Among 11 crystals of space group P4/mmm, one with an effective electron mass of 0.206 mₑ is sought. The tolerance is 0.020 mₑ. Calculations run one by one with VASP and r2SCAN+rVV10. The crystal structures had been relaxed beforehand with PBEsol.

Earlier calculations give the minimum direct gap of each candidate. The table lists these values.

| candidate | minimum direct gap (eV) |
|---|---|
| BaSr2Ti3O9 | 2.55 |
| Ba2HfPbO6 | 1.23 |
| NaTlI2 | 2.75 |
| Cs2TaNbO6 | 1.72 |
| BaSn3Pb2O9 | 2.39 |
| Tl2BrF | 1.47 |
| BaSr2Hf3O9 | 4.56 |
| NaTi2BiO6 | 2.74 |
| BaSr2Sn3O9 | 2.71 |
| BaSr2Zr3O9 | 4.12 |
| LiTlI2 | 2.28 |

The choice of candidate follows a rule for crystals of space group P4/mmm. In earlier results, a larger minimum direct gap mostly came with a larger effective electron mass. The first candidate is BaSr2Zr3O9. Its effective electron mass comes out as 0.507 mₑ. The target is lower. Hence LiTlI2 is tried, whose minimum direct gap is smaller at 2.28 eV. Its value is 0.481 mₑ. This is above the target. The next candidate should have a smaller minimum direct gap. The choice is Ba2HfPbO6 (1.23 eV), which gives 0.213 mₑ. This crystal meets the target of 0.206 mₑ. The search ends here.